At which strain along [010] under uniaxial stress does the band gap of Si2GeO6 (C222) come to 4.47 eV, within 0.01 eV? Runs with PBE in SIESTA 5.4.2 were made to find out. Runs were possible only at the following settings: 0, +1, +2 and +3 %.

A first run at +2 % gave 4.43 eV.
The result fell short of the target, but a single run gave no direction. A second run at +1 % gave 4.47 eV.
With this the target was reached within the tolerance. The search took two runs in total.